The aim is to find, among 12 crystals of space group P4mm that contain oxygen, a crystal whose volume per atom is within 0.300 Å³ of 16.436 Å³. Each candidate is calculated in turn with rev-vdW-DF2 in VASP.

Known values of mean atomic mass for the candidates are given below.

```
candidate	mean atomic mass (u)
YAuO2	79
FeSbO3	45
Bi2BrClO2	94
ZnCuSn2O4	54
CoIrBi2O6	77
GeSn3O4	62
NiSbO3	46
SrSnBr2O2	66
CaZnSnO3	45
Zn2GeSn3O6	55
ZnPb2O3	88
LiAsO2	28
```

Among crystals of space group P4mm that contain oxygen, a higher mean atomic mass has mostly gone with a larger volume per atom in earlier results. The choice is guided by this.

1. For the first candidate, SrSnBr2O2, the volume per atom is 20.784 Å³.
2. Since the result is too high, we turn to a lower mean atomic mass and take FeSbO3 (45 u). It gives 12.767 Å³.
3. Linearly, the last two results point to a mean atomic mass of about 55 u. Among the remaining candidates, Zn2GeSn3O6 (55 u) is closest. It gives 16.988 Å³.
4. The straight line through the last two results reaches the target near a mean atomic mass of 54 u. The nearest candidate left is ZnCuSn2O4 (54 u), with 16.641 Å³.

This is the crystal sought, and the search ends.